### Finding the pressure at which GaAs (zinc blende) reaches a given minimum direct gap

The task is to find the pressure at which GaAs (zinc blende) has a minimum direct gap of 0.996 eV, within 0.010 eV, using G0W0@PBE in ABINIT 10.8.3. Relaxation of the crystal structures was done first, with PBEsol. Calculations are available only at the following settings: 0, 0.5, 1, 1.5 and 2 GPa.

At 1.5 GPa, the first run yields 1.167 eV. This is too high, and one run does not show which way to go. A second run at 2 GPa gives 1.226 eV.

By a linear estimate, the target lies at about 0.05 GPa. The next run uses the nearest available setting, 0 GPa, and gives 0.990 eV. This is within the tolerance, which ends the search after three runs.